A maximum zone-centre phonon frequency without LO shift to order: choosing from crystals with the Heusler structure

I had 12 crystals with the Heusler structure and wanted one with a maximum zone-centre phonon frequency without LO shift of 173 cm⁻¹, give or take 7 cm⁻¹. Using LDA in Quantum ESPRESSO 7.5, I calculated the maximum zone-centre phonon frequency without LO shift for one candidate after another. The mean atomic mass is already known for all candidates, as listed here:

| candidate | mean atomic mass (u) |
|---|---|
| YInAg2 | 104.87 |
| NaLi2As | 27.95 |
| Co2RuSi | 61.76 |
| Al2CoCu | 44.11 |
| Mg2AgSb | 69.56 |
| HfGaPd2 | 115.26 |
| MnCo2Si | 50.22 |
| HfInPd2 | 126.54 |
| Li2AuAs | 71.44 |
| YInAu2 | 149.42 |
| TaNi2Pb | 126.38 |
| Al2CuRh | 55.10 |

Among crystals with the Heusler structure, earlier results suggest that a higher mean atomic mass mostly goes with a lower maximum zone-centre phonon frequency without LO shift. That gave me a way to choose.

I began with HfInPd2 and got 160 cm⁻¹. The value is too low, so the next candidate has a lower mean atomic mass: HfGaPd2, at 115.26 u, giving 155 cm⁻¹. The result for HfGaPd2 moved away from the target, against the rule of thumb, so the mean atomic mass is not all that counts. I carried on with the search. Falling short of the target, I turned to a crystal with a lower mean atomic mass, YInAg2 at 104.87 u. It gives 171 cm⁻¹. So this is the crystal the search was meant to find.